### Finding the pressure that gives NaI (rock salt) the wanted change in volume per atom

Let's find, for NaI (rock salt), the pressure at which the change in volume per atom is -9.3 %, allowing 0.5 % either way. The calculations are done with r2SCAN in GPAW. The runs available to us cover 1, 2, 3 and 4 GPa, and nothing in between.

Our first run is at 1 GPa, and it returns -5.1 %. Look at where we started: an end of the range, and the value was already too high. Only one direction is left, so we go to 2 GPa, which gives -9.0 %. That is within the tolerance, so we stop.